Which of 11 crystals of space group Pnma has a formation energy of −0.434 eV/atom, within 0.040 eV/atom? To answer this, the candidates are calculated one at a time with PET-OMat-S in UPET 0.3.1.

For each candidate, the mean nearest-neighbour distance is already known from earlier calculations. The following table gives these values.

| candidate | mean nearest-neighbour distance (Å) |
|---|---|
| Mo3C | 2.2095 |
| VS | 2.3292 |
| CaCuBi | 2.8843 |
| ScNiSi | 2.4817 |
| MnCoN | 2.0071 |
| Mn3C | 1.9683 |
| GeTe | 2.8324 |
| VCoSi | 2.3320 |
| Co3C | 1.9447 |
| SrCaGe | 3.1414 |
| GaIr | 2.5433 |

Earlier results for crystals of space group Pnma show that those with a larger mean nearest-neighbour distance mostly have a lower formation energy. This guides the choice. The first candidate is Mo3C. Its formation energy comes out as 0.007 eV/atom. This is too high. So the next candidate should have a larger mean nearest-neighbour distance. It is GeTe, with a mean nearest-neighbour distance of 2.8324 Å. It gives −0.088 eV/atom. Since this is too high, SrCaGe is chosen next. Its mean nearest-neighbour distance, 3.1414 Å, is larger. It gives −0.609 eV/atom. This falls short of the target. The next crystal, CaCuBi, has a smaller mean nearest-neighbour distance of 2.8843 Å. Its result is −0.449 eV/atom. The value is close enough to −0.434 eV/atom. This crystal is therefore the answer.